For Na2Zn2SiSe (P4mm), the biaxial strain in the (001) plane is varied until the strain normal to the plane reaches 1.1 % within 0.2 %, with each run calculated by PET-OMAD-S in UPET. The choice is limited to -3, -1.5, +1.5 and +3 %, because runs were possible only at these settings.

The first run, at −3 %, gives 2.1 %. Up to this point the value was too high. It is known that a crystal that is stretched in a plane usually gets thinner across it, so the search moved to +1.5 % and obtained −1.3 %. The last two runs give a linear estimate of about −1.7 %. The nearest setting to this is −1.5 %, where the result is 1.1 %. The result lies close enough to 1.1 % to count as a match, and the search stopped here.